Calculations with PBEsol in VASP were used to locate the biaxial strain in the (001) plane at which the minimum direct gap of Ta2O5 (Pmmn) came to 2.960 eV, within 0.010 eV. Prior to these calculations, the structures were relaxed with PBE. Only the settings -1.5, -1, -0.5 and 0 % were available for the calculations.

The starting point was -0.5 %, with a result of 2.867 eV. With the value below the target and only one run available, the direction was unknown. A second run at -1 % gave 2.955 eV. This met the target of 2.960 eV within the tolerance, completing the search after two runs.